Using PBEsol in the unnamed plane-wave code, we went through 8 crystals of space group P4/nmm that contain nitrogen one candidate at a time, looking for one with a transverse speed of sound of 4.3 km/s, within 0.1 km/s. The mean nearest-neighbour distance of each candidate is known from earlier calculations and is listed below.

```
candidate	mean nearest-neighbour distance (Å)
TaSN	2.263
HfNbN	2.169
TiWN	2.130
ZrVN	2.088
ZrHfN2	2.241
TaSeN	2.341
VWN	2.091
Gd2BiN	2.495
```

Earlier work on crystals of space group P4/nmm that contain nitrogen shows that their mean nearest-neighbour distance and transverse speed of sound mostly move in opposite directions: a larger mean nearest-neighbour distance tends to mean a lower transverse speed of sound. This informs our choice.

1. For Gd2BiN, the first candidate, we obtain 1.9 km/s.
2. Being below the target, this calls for a candidate with a smaller mean nearest-neighbour distance. TiWN, at 2.130 Å, gives 3.0 km/s.
3. This is too low, so we turn to a crystal with a smaller mean nearest-neighbour distance: ZrVN, whose mean nearest-neighbour distance is 2.088 Å. It gives 4.5 km/s.
4. The last two results, joined by a straight line, suggest a mean nearest-neighbour distance of about 2.094 Å. Among the remaining crystals, VWN with 2.091 Å is closest. Its result is 3.6 km/s.

At this point the search ends without a match. Going by the results so far and the rule that guided the search, the crystal we are looking for should have a mean nearest-neighbour distance between 2.088 Å and 2.091 Å, yet none of the untried candidates falls in that range. The closest we came was ZrVN, with 4.5 km/s.